The aim is to find, among 11 crystals with the zinc-blende structure, a crystal whose Young's modulus comes to 147 GPa within 6 GPa. The Young's modulus of one candidate at a time is calculated with PET-OMat-S in UPET.

For each candidate, the mean nearest-neighbour distance is already available from earlier calculations and is collected in the table that follows.

```
candidate  mean nearest-neighbour distance (Å)
AlAs                                      2.48
GaAs                                      2.49
SiSn                                      2.63
BAs                                       2.09
MgO                                       2.00
InN                                       2.19
InBi                                      2.97
InAs                                      2.68
SiGe                                      2.42
TiN                                       1.99
InSb                                      2.87
```

The choice of candidates followed a trend seen in earlier results for crystals with the zinc-blende structure, where a larger mean nearest-neighbour distance mostly comes with a lower Young's modulus.

The first candidate is SiSn, which gives 89 GPa. The value falls short, so SiGe is calculated next, as its mean nearest-neighbour distance of 2.42 Å is smaller. This gives 128 GPa. That result is too low, so the next candidate is a crystal with a smaller mean nearest-neighbour distance: InN, whose mean nearest-neighbour distance is 2.19 Å. It gives 144 GPa. This crystal is therefore the one the search was looking for, found after three runs.